# Which biaxial strain in the (11-20) plane gives Nb5VN6 (P-6m2) the mean nearest-neighbour distance we want?

Using PBE in Quantum ESPRESSO, I look for the biaxial strain in the (11-20) plane at which the mean nearest-neighbour distance of Nb5VN6 (P-6m2) equals 2.1956 Å, within 0.0020 Å. Keep in mind that the calculations cover just -2, -1, 0, +1 and +2 %. Values in between were not computed.

I begin with 0 %, which yields 2.1828 Å.

The current result is too low. I use the fact that stretching a crystal usually moves its atoms apart to choose the side, and run +2 %. The result is 2.1958 Å. That is within the tolerance, which ends the search.